## Candidates from crystals of the CsCl type for a given lattice parameter a

Question: which of 11 crystals of the CsCl type has a lattice parameter a of 2.965 Å, within 0.070 Å? The lattice parameter a is calculated for one candidate at a time, with MS2 in VASP. Candidates with their known mean atomic mass:

| candidate | mean atomic mass (u) |
|---|---|
| KI | 83.0 |
| RbI | 106.2 |
| TiSi | 38.0 |
| TiAg | 77.9 |
| MnZn | 60.2 |
| CsI | 129.9 |
| LaZn | 102.1 |
| MnSi | 41.5 |
| BeAu | 103.0 |
| CoSi | 43.5 |
| YZn | 77.1 |

Choice of candidate uses a trend from earlier results: among crystals of the CsCl type, those with a higher mean atomic mass mostly have a larger lattice parameter a. For YZn, taken first, the lattice parameter a is 3.545 Å. To bring the value down, CoSi is chosen (mean atomic mass 43.5 u, lower). Result: 2.765 Å. Linear estimate: target at a mean atomic mass near 52.1 u. Of the remaining candidates, MnZn at 60.2 u comes closest. Result: 2.946 Å. This is the crystal that was looked for, so the search stops here.